Using VASP at the HSE06+D3(BJ) level, I search 12 crystals of three elements for a minimum direct gap of 0.77 eV, with a tolerance of 0.07 eV, calculating one candidate at a time. The structures used here had been relaxed beforehand with r2SCAN+D3(BJ), a different method. The mean atomic mass is already known for every candidate and is listed below.

| candidate | structure | mean atomic mass (u) |
|---|---|---|
| Sb4Te3Se3 | C2/m | 110.68 |
| Ga2TeSe | P-3m1 | 86.50 |
| GaIn3S4 | Cm | 67.80 |
| ZrSn3S8 | Cm | 58.65 |
| Al2TeSe | R3m | 65.13 |
| Ga2SeS | R3m | 62.62 |
| SiSeS | P2/m | 46.37 |
| H16C11S2 | P-1 | 7.32 |
| Ga2TeSe | R3m | 86.50 |
| H16Se2C11 | P-1 | 10.56 |
| HfSn3Se8 | P-3m1 | 97.20 |
| In2TeSe | R3m | 109.05 |

Since earlier results for crystals of three elements mostly pair a higher mean atomic mass with a smaller minimum direct gap, I use the mean atomic mass to pick which candidate to try.

I begin with Al2TeSe and find a minimum direct gap of 2.08 eV. With the result above the target, I move to Sb4Te3Se3, whose mean atomic mass of 110.68 u is higher. The calculation gives 0.24 eV. A straight line through the last two results puts the target at a mean atomic mass of about 97.56 u. Of the remaining candidates, HfSn3Se8 (97.20 u) comes closest and gives 0.96 eV. A linear estimate from the last two points gives a mean atomic mass of about 100.76 u. I therefore calculate In2TeSe, with 109.05 u the closest remaining, and get 0.79 eV. The value agrees with 0.77 eV within the tolerance, so this crystal is the answer to the search.